# Crystals that contain nitrogen: identification of a crystal with a specified minimum direct gap

Task: among 13 crystals that contain nitrogen, find one with a minimum direct gap of 5.56 eV ± 0.20 eV. Candidates are calculated one by one with HSE03 in the unnamed plane-wave code. The calculations used structures previously relaxed with PBEsol.

The mean atomic mass, already known, is listed for each candidate:

```json
[
  {"candidate": "Sc3InN4", "structure": "I4/mmm", "mean atomic mass (u)": 38},
  {"candidate": "Sc3AlInN5", "structure": "Cm", "mean atomic mass (u)": 35},
  {"candidate": "Sc3GaN4", "structure": "C2/m", "mean atomic mass (u)": 33},
  {"candidate": "Sc4InN5", "structure": "I4/m", "mean atomic mass (u)": 36},
  {"candidate": "YSc2InN4", "structure": "I-4m2", "mean atomic mass (u)": 44},
  {"candidate": "Sc4BN5", "structure": "C2/m", "mean atomic mass (u)": 26},
  {"candidate": "MgSiN2", "structure": "Pna2_1", "mean atomic mass (u)": 20},
  {"candidate": "Y2ScGaN4", "structure": "R3m", "mean atomic mass (u)": 44},
  {"candidate": "LuSc4N5", "structure": "I4/m", "mean atomic mass (u)": 42},
  {"candidate": "Al3InN4", "structure": "I4/mmm", "mean atomic mass (u)": 31},
  {"candidate": "Sc3AlN4", "structure": "C2/m", "mean atomic mass (u)": 27},
  {"candidate": "BN", "structure": "wurtzite", "mean atomic mass (u)": 12},
  {"candidate": "Y3InN4", "structure": "I4/mmm", "mean atomic mass (u)": 55}
]
```

Earlier results for crystals that contain nitrogen show that those with a higher mean atomic mass mostly have a smaller minimum direct gap. This trend, which holds for crystals that contain nitrogen, was used to guide the choice.

Starting with YSc2InN4, a minimum direct gap of 1.63 eV is obtained. Below target, hence a candidate with a lower mean atomic mass: Sc3AlN4 (mean atomic mass 27 u) gives 2.24 eV. This is too low, so a crystal with a lower mean atomic mass is taken next: BN, with 12 u. It gives 9.70 eV. From a straight line through the latest two points, a mean atomic mass of about 20 u is expected. MgSiN2 (20 u) is calculated next: 5.70 eV. The crystal sought is therefore this one. No further candidates were examined.